The aim here is to find the share of Si replaced by Nb at which the gap between filled and empty levels of Si3N4 (P6_3/m) reaches 0.04 eV, within 0.20 eV. Calculations with r2SCAN+rVV10 in the unnamed plane-wave code provide the answer. Runs are available at 0, 4.17, 8.33 and 16.67 % and at no other settings.

The search begins at 4.17 %, where the result is 0.93 eV.

Since the value is too high and the direction is not yet known, a second run is made at 16.67 %. It yields 0.00 eV.

This result is close enough to the target of 0.04 eV, and the search stops.